Calculations with r2SCAN in GPAW 26.7.0 are carried out at several values of the pressure until the band gap of NaCNO (R3m) lies within 0.010 eV of 5.145 eV. Calculations are available at the following settings only: 0, 2, 4 and 8 GPa.

At 0 GPa, the starting point, the result is 5.009 eV. The search began at the end of the range. That first value was too low. So the remaining settings all lie on one side. Next comes 4 GPa, which gives 5.151 eV. This falls within the tolerance of the target, so the search ends.